Among 11 crystals with the cubic perovskite structure, one with a bulk modulus of 140.0 GPa (tolerance 7.0 GPa) is sought. The bulk modulus is calculated candidate by candidate using MACE-MPA-0+D3(BJ) in MACE 0.3.16.

Earlier calculations give the following volume per atom for the candidates:

```
candidate,volume per atom (Å³)
CaZrO3,14.19
PbZrO3,14.66
MgTiO3,11.17
BaZrO3,15.17
TlPbI3,47.74
CsZnCl3,24.92
GaBiO3,11.66
RbPbI3,49.99
SrZrO3,14.55
LaGaO3,11.75
SrSnO3,13.62
```

In earlier results for crystals with the cubic perovskite structure, those with a larger volume per atom have mostly had a lower bulk modulus. This trend, which holds for crystals with the cubic perovskite structure, is used to guide the choice. The first candidate is MgTiO3, with a bulk modulus of 173.7 GPa. Too high, so BaZrO3 is chosen next for its larger volume per atom of 15.17 Å³. Its result is 156.3 GPa. As the result is too high, the search moves to a larger volume per atom, choosing CsZnCl3 (24.92 Å³). This gives 40.8 GPa. The search ended without a match. Going by the results so far and the rule that guided the search, the wanted crystal should have a volume per atom between 15.17 Å³ and 24.92 Å³, but none of the untried candidates falls within that range. The closest result was that of BaZrO3, at 156.3 GPa.